Worked example: finding the biaxial strain in the (001) plane at which CsCuCl3 (C222_1) reaches a chosen strain normal to the plane

In this exercise we ask at which biaxial strain in the (001) plane the strain normal to the plane of CsCuCl3 (C222_1) reaches -0.30 %, within 0.04 %. We answer it with PBEsol calculations in VASP. Keep in mind that results can be obtained for -1, -0.5, +0.5 and +1 % only, so those are the settings we can check.

We start at +1 %. The result is -0.42 %. So far the result is too low. Here it helps that a crystal that is stretched in a plane usually gets thinner across it. Following that, we move to +0.5 %, which gives -0.29 %. This meets the target of -0.30 % within the tolerance, which took two runs in all.